# Tuning the in-plane stress of AlP (zinc blende) by biaxial strain in the (001) plane

To determine the biaxial strain in the (001) plane that gives AlP (zinc blende) an in-plane stress of 1.2 GPa (within 0.1 GPa), I performed calculations with PET-MAD-S 1.6+D3(BJ) in UPET. The available data are limited to the settings -1, -0.5, +0.5 and +1 %.

At +0.5 %, the starting point, the result is 0.6 GPa.

It is known that more stretching needs more tensile stress. With the current value too low, this points me towards +1 %, where the result is 1.2 GPa.

With this result inside the tolerance, no further runs are needed. The search took two runs.